We look for the strain along [110] under uniaxial stress that brings the mean nearest-neighbour distance of Fe3Ge (Cu3Au type) to 2.522 Å, to within 0.002 Å, with PBEsol calculations run in VASP. The available settings are -1.5, -1, -0.5 and 0 %, and no others.

Starting point: 0 %, giving 2.534 Å. The current result is too high. Because stretching a crystal usually moves its atoms apart, the step goes to -1 %. It gives 2.509 Å. The linear estimate from the last two runs is about -0.48 %, so the next run is at -0.5 %, the closest available setting: 2.522 Å. That meets the target 2.522 Å within the tolerance. Search complete after three runs.